Searching films that contain bromine for a target electron affinity

Among 14 films that contain bromine, the question is which has an electron affinity of 3.094 eV, within 0.100 eV. To answer it, candidates are calculated in turn with PBE in the unnamed code.

The following table collects the band gap of the candidates from earlier calculations.

| candidate | crystal structure | film | band gap (eV) |
|---|---|---|---|
| KBrO3(11-20) | R3m | 12.1 Å | 4.296 |
| BiSb2I2Br(100) | P2_1 | 8.7 Å | 1.215 |
| LiBr(001) | rock salt | 8.3 Å | 4.811 |
| Ca3Pb2Br10(001) | – | 11 Å, Pb at the surface | 3.072 |
| Ca3Sn2Br10(001) | – | 11 Å, Sn at the surface | 2.933 |
| Cs5Br2Cl3(110) | – | 14 Å, Br at the surface | 3.968 |
| Cs4PBr(11-20) | R-3m | 6.2 Å | 0.151 |
| Cd3Br2F4(111) | – | 10 Å, Br at the surface | 2.067 |
| Cs2BrCl(10-10) | R-3m | 4.4 Å | 3.336 |
| Li3AgBrCl3(100) | I4mm | 5.2 Å | 3.237 |
| CsKPtBr3Cl3(11-20) | R3m | 3.7 Å | 2.027 |
| CaBr2(001) | rutile | 6.6 Å | 4.011 |
| CsAuBr3(100) | I4/mmm | 4.0 Å | 0.433 |
| Sr2Ca3Br10(001) | – | 11 Å, Sr at the surface | 4.083 |

To choose among the candidates, we use what earlier results for films that contain bromine show: a larger band gap mostly comes with a smaller electron affinity.

1. The first calculation, for Sr2Ca3Br10(001), gives an electron affinity of 1.927 eV.
2. That is too low, so the next candidate has a smaller band gap: Ca3Sn2Br10(001), with 2.933 eV. It gives 3.276 eV.
3. A linear estimate through the last two results gives a band gap of about 3.088 eV. Next is Ca3Pb2Br10(001), with 3.072 eV, the closest among the remaining candidates. The result is 3.068 eV.

The search ends with this crystal, after three runs.